To establish the biaxial strain in the (001) plane at which the mean nearest-neighbour distance of Al2RhIr (P4/mmm) equaled 2.5692 Å to within 0.0010 Å, a series of PBEsol calculations was run in VASP. Only the settings -1, 0, +1 and +2 % were available for the calculations.

At 0 %, the initial run resulted in 2.5766 Å. The next step followed from the fact that stretching a crystal usually moves its atoms apart. Given that the value so far was too high, −1 % was evaluated and produced 2.5692 Å. The result was accordingly accepted as matching the target of 2.5692 Å, and the search was stopped.